## Search for the biaxial strain in the (100) plane at which Na4Tl3Cd (P-4m2) reaches a target mean nearest-neighbour distance

At which biaxial strain in the (100) plane does the mean nearest-neighbour distance of Na4Tl3Cd (P-4m2) reach 3.2561 Å, within 0.0050 Å? Calculations with revPBE in SIESTA 5.4.2 answer this. Runs are possible only at the following settings: -3, -2, -1 and 0 %.

The search starts at 0 %, with a result of 3.3227 Å. So far the result is too high, and because stretching a crystal usually moves its atoms apart, the search moves to -2 %: 3.2545 Å. That is close enough to the target, so the search stops here. Exactly 3.2561 Å lies at about -1.95 %, by interpolation between runs.